Target: a volume per atom of 27.521 Å³, within 0.800 Å³, among 11 crystals of space group R3m. Each candidate is calculated separately with PET-MAD-S 1.6 in UPET. The mean atomic mass is already known for each candidate:

```
candidate    mean atomic mass (u)
LiSiGe                         36
GaIn4As2N3                     72
AlB4As2P3                      31
MgPb3Te2Se2                   132
AgAuI2                        140
TiMoCN                         42
InGaZnO4                       45
AlInCdO4                       45
AlB4N5                         14
Al3B2As2N3                     29
Tl4TeC2S                      125
```

Earlier results for crystals of space group R3m show that those with a higher mean atomic mass mostly have a larger volume per atom as well. That guides which candidate to try.

1. GaIn4As2N3 goes first and comes out at 19.078 Å³.
2. Too low. Going to a higher mean atomic mass, I picked Tl4TeC2S (125 u), which gives 25.074 Å³.
3. The result is below the target, so the next candidate should have a higher mean atomic mass. AgAuI2 has 140 u and comes out at 34.753 Å³.
4. The last two results, joined by a straight line, point to a mean atomic mass of about 129 u. Among the candidates left, MgPb3Te2Se2 is nearest, with 132 u, and gives 30.028 Å³.

Nothing found after four runs. The goal was 27.521 Å³, and the results point to a mean atomic mass somewhere between 125 u and 132 u. No candidate left to try sits in that range. The nearest value came from Tl4TeC2S, with 25.074 Å³.